At which share of In replaced by Al does the Debye temperature of InP (zinc blende) reach 325.94 K, within 10.00 K? Calculations with PBEsol in VASP answer this. The data set covers 0, 25, 50, 75 and 100 % and no other settings.

We start at 50 %. This gives 375.45 K. The result is above the target. A second run at 0 % shows the direction. It gives 292.50 K. A straight line through the last two runs reaches the target at about 20 %. The nearest available setting is 25 %. It gives 329.75 K. The run at 25 % gives 329.75 K and meets the target of 325.94 K. It took three runs in all.